The aim is to find the strain along [001] under uniaxial stress at which ZnPd (P4/mmm) attains a transverse strain of 0.7 %, to within 0.1 %. Calculations with PBEsol in VASP 6.6.1 provide the answer. Only the settings -1.6, -0.8, +0.8 and +1.6 % enter the calculations, so the answer must come from among them.

At +1.6 %, the first calculation yields -0.6 %.

The search now has a value that is too low. Because a crystal that is stretched in one direction usually shrinks across it, it turns to -0.8 %, and this run produces 0.3 %.

The two most recent runs define a straight line that meets the target at about -1.87 %. The run at -1.6 %, the nearest available setting, gives 0.7 %.

With this result inside the tolerance, the search concludes.